This search looks for the biaxial strain in the (0001) plane that gives BaSrO2 (R-3m) a minimum direct gap of 2.405 eV. The tolerance is 0.010 eV. Each run uses WC in FLEUR MaX-R8.1. Relaxation of the structures was done first, with PBE. The search is limited to -4.5, -3, -1.5 and 0 %. Runs cannot be made at any other setting.

At -1.5 %, the first calculation gives 2.557 eV. Too high so far. To find the direction, the next run is at -4.5 %. The result is 2.400 eV. This is within the tolerance. The search ends. Interpolated between the runs, the value would be exactly 2.405 eV at about -4.40 %.